Calculations with PET-OMat-S in UPET are used to identify which of 14 crystals of space group P-6m2 has a bulk modulus of 119 GPa, within 7 GPa. The candidates are treated one at a time.

The following table lists the mean nearest-neighbour distance of the candidates, taken from earlier calculations.

| candidate | mean nearest-neighbour distance (Å) |
|---|---|
| Mn2SiSn | 2.500 |
| InCuSn2 | 2.769 |
| ZrNi6Si3Ge3 | 2.419 |
| Nb2CrN3 | 2.176 |
| RbTl6Au4 | 3.046 |
| Ca2Y2As2C | 2.685 |
| Co2GeP | 2.325 |
| TiTaCo6 | 2.494 |
| Zr2NCl | 2.443 |
| Na6BiP | 2.980 |
| Ni7Si4 | 2.311 |
| VCo2MoAs4 | 2.417 |
| Y2MgS4 | 2.529 |
| Al6CuIr | 2.518 |

For crystals of space group P-6m2, earlier results indicate that the bulk modulus is mostly lower where the mean nearest-neighbour distance is larger. The choice of the next candidate follows this.

The first candidate is Nb2CrN3, whose bulk modulus comes out as 272 GPa. As the value exceeds the target, the next candidate is chosen with a larger mean nearest-neighbour distance. This is Ca2Y2As2C (2.685 Å), which yields 57 GPa. A straight line through the last two results puts the target at a mean nearest-neighbour distance of about 2.538 Å. Y2MgS4 comes nearest among those left, at 2.529 Å. It gives 52 GPa. The result for Y2MgS4 moved away from the target, contrary to the rule of thumb, so the mean nearest-neighbour distance is evidently not the only factor. The search continues. Since the value is too low, a candidate with a smaller mean nearest-neighbour distance follows, namely Ni7Si4 with 2.311 Å. The calculation gives 191 GPa. A straight line through the last two results puts the target at a mean nearest-neighbour distance of about 2.424 Å. Of those left, ZrNi6Si3Ge3 comes nearest (2.419 Å), and it gives 156 GPa. A straight line through the last two results puts the target at a mean nearest-neighbour distance of about 2.533 Å. Of the remaining candidates, Al6CuIr comes nearest (2.518 Å), and it gives 115 GPa. This identifies the crystal sought, after six runs.